Which of 13 crystals that contain germanium has an elastic constant C12 of 201.7 GPa, within 6.0 GPa? The elastic constant C12 is calculated with PBEsol in Quantum ESPRESSO, one candidate at a time.

Earlier calculations give the volume per atom for each candidate, as follows.

| candidate | structure | volume per atom (Å³) |
|---|---|---|
| BaGe2PbO6 | Fm-3m | 11.7 |
| LiAlGeO4 | I-4 | 12.2 |
| GeO2 | P4_12_12 | 14.9 |
| CoSiGe | half-Heusler | 13.4 |
| TiSi4GeN8 | F-43m | 9.0 |
| SiGe | P-3m1 | 21.3 |
| ZrGeC2 | R3m | 14.1 |
| GeSnTe2 | P4/mmm | 28.4 |
| Ge2SnPb | P-4m2 | 30.1 |
| RuWGe2 | Heusler | 14.2 |
| Ni3Ge | Cu3Au type | 10.9 |
| HfGeN2 | P4/mmm | 11.5 |
| SiGeSn2 | P-4m2 | 27.8 |

Earlier results for crystals that contain germanium show that a larger volume per atom mostly goes with a lower elastic constant C12. This guides the choice of candidates.

1. For Ni3Ge, the first candidate, the elastic constant C12 is 171.9 GPa.
2. The value falls short of the target, so the next candidate has a smaller volume per atom. TiSi4GeN8, at 9.0 Å³, gives 199.3 GPa.

This meets the target within the tolerance, so the search ends here with this crystal.